The task: among 8 sheets that contain zirconium, find a crystal with an ionisation energy of 6.373 eV, within 0.030 eV. SIESTA with LDA calculates one candidate after another. Before these calculations, the crystal structures were relaxed with r2SCAN+D3(BJ).

The following table collects the band gap of the candidates, as earlier calculations give it.

| candidate | form | band gap (eV) |
|---|---|---|
| Zr2HfTiSe8 | single layer | 0.2 |
| Zr2HfSnS8 | 2 layers | 0.7 |
| ZrHf2TiSe8 | single layer | 0.2 |
| ZrHf4Se10 | single layer | 0.6 |
| ZrHfTiS6 | 2 layers | 0.6 |
| Zr2PtSnS8 | single layer | 0.8 |
| ZrHfS4 | single layer | 1.1 |
| Zr2Hf3SeS9 | single layer | 0.9 |

Earlier results for sheets that contain zirconium guide the search. In these crystals, the ionisation energy is mostly higher when the band gap is larger.

For ZrHf4Se10, the first candidate, the calculated ionisation energy is 5.911 eV.

Too low, so we pick a crystal with a larger band gap, namely ZrHfS4 at 1.1 eV. It yields 6.600 eV.

A linear estimate gives a band gap of about 0.9 eV. Zr2Hf3SeS9 comes nearest among the remaining candidates, with 0.9 eV, and its result is 6.305 eV.

The search ends here without a match. The results so far, together with the rule that guides the search, place the wanted crystal at a band gap between 0.9 eV and 1.1 eV, but none of the untried candidates falls in that range. The closest result is that of Zr2Hf3SeS9, at 6.305 eV.